# Finding the biaxial strain in the (0001) plane that sets the minimum direct gap of CdPbSeS (R3m)

This search determines the biaxial strain in the (0001) plane that brings the minimum direct gap of CdPbSeS (R3m) to 0.892 eV (tolerance 0.007 eV). Each run is a PBEsol calculation in VASP. Runs are available only at -0.8, 0, +0.8 and +1.6 %.

The search starts at 0 %, where the value is 0.836 eV. Too low, but one run gives no direction. A second run at +1.6 % yields 0.746 eV. The last two results, joined by a straight line, point to about -1.00 %. We run the nearest available setting, -0.8 %, and obtain 0.888 eV. The search is complete after three runs, since this value is within the tolerance.

The runs described above are summarized below in chronological order.

```
strain (%)  minimum direct gap (eV)
0                             0.836
1.6                           0.746
-0.8                          0.888
```